GaIn3Se4 (P3m1): band gap against strain along [11-20] under uniaxial stress

Which strain along [11-20] under uniaxial stress gives GaIn3Se4 (P3m1) a band gap of 0.25 eV, to within 0.01 eV? Calculations with PBE+D3(BJ) in VASP 6.6.1 are used to find out. Consider only -1, 0, +1 and +2 %, since runs at any other setting are not possible here.

At 0 %, the calculation yields 0.32 eV. The value is above the target, and a single point gives no direction. We therefore try +1 %, which gives 0.25 eV. This lies within the tolerance, and the search ends.